Screening of crystals of two elements for a target density

The search concerned 12 crystals of two elements. A density of 5.21 g/cm³, with a tolerance of 0.40 g/cm³, was to be found, and the candidates were calculated one at a time at the OFR2 level with VASP.

For all candidates, the mean atomic mass was known beforehand. The values are given below.

<table>
<tr><th>candidate</th><th>structure</th><th>mean atomic mass (u)</th></tr>
<tr><td>VNi3</td><td>I4/mmm</td><td>57</td></tr>
<tr><td>Mo2C</td><td>CdI2 type</td><td>68</td></tr>
<tr><td>MgTe</td><td>NiAs type</td><td>76</td></tr>
<tr><td>HfO2</td><td>Pca2_1</td><td>70</td></tr>
<tr><td>SrO</td><td>rock salt</td><td>52</td></tr>
<tr><td>VPt</td><td>CsCl type</td><td>123</td></tr>
<tr><td>SiTe2</td><td>I-42d</td><td>94</td></tr>
<tr><td>LaO2</td><td>I4/mmm</td><td>57</td></tr>
<tr><td>VS2</td><td>rutile</td><td>38</td></tr>
<tr><td>LuTe</td><td>WC type</td><td>151</td></tr>
<tr><td>PtSi</td><td>Pnma</td><td>112</td></tr>
<tr><td>CdPt</td><td>P4/mmm</td><td>154</td></tr>
</table>

Earlier results for crystals of two elements show that those with a higher mean atomic mass mostly have a higher density. This is used to guide the choice of candidates. The search was started with LuTe. Its density was found to be 9.38 g/cm³. The value exceeds the target. Accordingly, PtSi, whose mean atomic mass is lower at 112 u, was calculated next and yielded 12.37 g/cm³. Against expectation, the value for PtSi lies further from the target. Evidently the mean atomic mass does not determine the outcome alone. The search was continued. A result above the target was obtained, so SrO was selected, having a lower mean atomic mass of 52 u. The calculation gave 5.08 g/cm³. This crystal meets the tolerance and is recorded as the result of the search, which required three runs.